## Searching crystals that contain gold for a target effective hole mass

This record asks which of 10 crystals that contain gold has an effective hole mass of 0.611 mₑ, to within 0.040 mₑ. The effective hole mass is calculated for one candidate at a time with PBEsol in VASP.

Values of minimum direct gap from earlier calculations are listed for every candidate below.

| candidate | minimum direct gap (eV) |
|---|---|
| AuCSN (P6_3mc) | 0.98 |
| Cu2AuI3 (P3m1) | 0.51 |
| CsAuCl3 (I4/mmm) | 0.61 |
| AuBr (I4_1/amd) | 1.65 |
| La2YAu3O6 (C2/m) | 2.60 |
| ScAuGe (half-Heusler) | 0.85 |
| AuBiTe2O8 (P2) | 1.09 |
| Au8SO3 (P-42m) | 0.42 |
| Au2Se (Pn-3m) | 1.75 |
| LiAuH2S2 (Pm) | 0.71 |

The choice was guided by earlier results for crystals that contain gold: where the minimum direct gap is larger, the effective hole mass is mostly larger as well. Starting with Cu2AuI3, the calculated effective hole mass is 0.301 mₑ. The value is below the target, so ScAuGe is chosen for its larger minimum direct gap of 0.85 eV. Its result is 0.240 mₑ. ScAuGe did not follow the expected tendency and moved away from the target, so minimum direct gap is only a partial guide. Further candidates follow. To bring the value up, a candidate with a larger minimum direct gap is needed. AuBiTe2O8, whose minimum direct gap is 1.09 eV, gives 2.474 mₑ. Taking the last two results as points on a straight line places the target at a minimum direct gap near 0.89 eV. With 0.98 eV, AuCSN is the nearest remaining candidate. It gives 0.581 mₑ. That matches 0.611 mₑ closely enough, so the search stops after four runs.